**Determination of the biaxial strain in the (100) plane at which TlCu2Se2 (I4/mmm) reaches a specified strain normal to the plane**

The aim is to determine the biaxial strain in the (100) plane for which TlCu2Se2 (I4/mmm) attains a strain normal to the plane of -0.988 %, within a tolerance of 0.200 %. The calculations are carried out in VASP with PBEsol. Calculations are available only at the following settings: -2.4, -1.2, +1.2 and +2.4 %.

Starting at +2.4 %, the value obtained is -1.913 %. So far the result is too low. It is known that a crystal that is stretched in a plane usually gets thinner across it. The search therefore moves to -1.2 %, which yields 1.039 %. From the last two runs, a linear estimate puts the target at about +1.3 %. Of the settings available, +1.2 % lies closest, and there the result is -0.982 %. With this result inside the tolerance, the search is complete after three runs.